## Finding the biaxial strain in the (0001) plane at which AlInBi2 (R3m) reaches a target density

Here the biaxial strain in the (0001) plane is varied until the density of AlInBi2 (R3m) comes to 6.76 g/cm³, allowing 0.01 g/cm³ either way. Each run is a PBEsol calculation in GPAW. The set of settings is fixed at -0.8, 0, +0.8 and +1.6 %, and runs outside that set are not possible.

The first run, at 0 %, gives 6.69 g/cm³.

The value so far is too low. Since stretching a crystal usually lowers its density, the next setting to try is −0.8 %, which gives 6.76 g/cm³.

This result is close enough to 6.76 g/cm³, and the search ends after two runs.